Finding the pressure that gives SiC (Pnnm) a chosen lattice parameter b

For SiC (Pnnm), the question is which pressure gives a lattice parameter b of 5.184 Å within 0.008 Å. It is answered with Tersoff calculations, run in LAMMPS. Calculations can be run only at the settings 0, 4, 8, 12 and 16 GPa, so the answer has to be taken from among these values.

At 0 GPa, the first run yields 5.296 Å. It is known that pressure usually shortens the lattice parameters. As the value obtained so far is too high, the search moves to 4 GPa, and the result there is 5.258 Å. A straight line through the last two runs reaches the target at about 11.8 GPa. The nearest available setting is 12 GPa, which gives 5.180 Å. This meets the target of 5.184 Å within the tolerance, and no further runs are needed.